Crystals of space group R3m with a target minimum direct gap: a computational search

We search 9 crystals of space group R3m for a minimum direct gap of 2.470 eV, allowing a tolerance of 0.090 eV. Each candidate is treated individually with GPAW 26.7.0 at the WC level. Structural relaxation preceded the present calculations and was carried out with PBE. For every candidate, the mean atomic mass is available beforehand and is summarized in the table.

```
candidate  mean atomic mass (u)
SrTiO3                     36.7
ZnCdTe2                   108.2
LiYNCl                     36.3
NaYTeSe                    79.6
Zn2SeS                     60.4
Cd2SeS                     84.0
AlInAs2                    72.9
NaLaTeSe                   92.1
NaBiTeSe                  109.6
```

As earlier results for crystals of space group R3m show, candidates whose mean atomic mass is higher usually have a minimum direct gap that is smaller. The search is steered by this trend. For the first candidate, LiYNCl, the calculation yields 3.418 eV. With the result too high, Zn2SeS is selected for its higher mean atomic mass (60.4 u). Its calculated value is 1.212 eV. The value lies below the target. The next candidate, SrTiO3, has a lower mean atomic mass of 36.7 u and gives 2.611 eV. The search ends without a crystal meeting the target of 2.470 eV. Given the computed values and the selection rule, a suitable crystal should have a mean atomic mass in the range 36.7 u to 60.4 u, yet no untried candidate lies in that range. The nearest value, 2.611 eV, was obtained for SrTiO3.